# Finding the share of N replaced by C that gives TaNbVN3 (P-6) a set mean nearest-neighbour distance

The mean nearest-neighbour distance of TaNbVN3 (P-6) depends on the share of N replaced by C. We look for the setting that gives 2.070 Å, within 0.003 Å. Each run uses PBEsol in CP2K 2026.2. Our data set gives results at 0, 33.3, 66.7, 83.3 and 100 % only.

Run one uses 33.3 % and yields 2.050 Å. The result lies too low. A single run cannot show the trend. We test 83.3 % and get 2.082 Å. Fit a straight line to the last two points. It predicts the target at about 65 %. At 66.7 %, the nearest setting, we obtain 2.071 Å. That is close enough to 2.070 Å, and we stop here after three runs.